This search asks which of 14 crystals that contain gallium reaches an estimated Vickers hardness of 4.3 GPa, with a tolerance of 0.1 GPa. The calculations use MACE-MPA-0 in MACE and treat the candidates one by one.

We can draw on earlier calculations here, since they give the formation energy of every candidate. The table that follows summarizes them.

| candidate | formation energy (eV/atom) |
|---|---|
| Al4GaAsP4 (Cm) | -0.567 |
| Ga4InP5 (I-4) | -0.380 |
| AlGa2SbAs2 (Pm) | -0.297 |
| Ga6Sb5As (Cm) | -0.179 |
| Al3Ga2AsP4 (R3m) | -0.528 |
| Ga6Sb2P3N (P3m1) | -0.151 |
| GaInSb2 (P3m1) | -0.130 |
| AlGa2InSb3P (Pm) | -0.168 |
| Al2Ga2Sb3As (P-4m2) | -0.198 |
| GaBP2 (P-4m2) | -0.180 |
| GaIn3Sb4 (Pmm2) | -0.126 |
| GaIn2AsP2 (Cm) | -0.273 |
| Al6Ga2As7P (Cm) | -0.466 |
| AlGa2In3Sb6 (Cm) | -0.133 |

To choose among the candidates, we rely on earlier results for crystals that contain gallium. In those, a higher formation energy has mostly been accompanied by a lower estimated Vickers hardness.

For Al6Ga2As7P, the first candidate, the result is 5.4 GPa. Since the result is too high, the next candidate should have a higher formation energy. Ga4InP5, at -0.380 eV/atom, gives 6.1 GPa. For Ga4InP5 the rule of thumb fails, since the value moved away from the target. We keep in mind that the formation energy is not all that counts and continue. To bring the value down toward the target, we pick a crystal with a higher formation energy, namely Al2Ga2Sb3As with -0.198 eV/atom. It yields 4.0 GPa. That falls short of the target, so we move to a lower formation energy and calculate GaIn2AsP2 (-0.273 eV/atom). The result is 4.4 GPa. Since this result falls within the tolerance, we have found the crystal that matches 4.3 GPa, after four runs.